The aim was to find the biaxial strain in the (001) plane that brings the band gap of SrTe (rock salt) to 2.708 eV, within 0.007 eV. The calculations used G0W0@PBE in VASP. All structures were first relaxed with PBEsol, a method other than the one used here. The calculations are limited to -1.6, -0.8, 0, +0.8 and +1.6 %.

We started at 0 % and obtained 2.694 eV. Since one run alone gives no direction and the value was too low, a second run followed at -0.8 %. It yielded 2.639 eV. Since the last step led away from the target, the next run was placed at +0.8 % in the opposite direction. It yielded 2.728 eV. No available setting meets the tolerance. The results for 0 % and +0.8 %, two adjacent settings, lie on either side of 2.708 eV. The better of these is 0 %, giving 2.694 eV. Interpolating linearly between them, the target would be reached at about +0.33 %.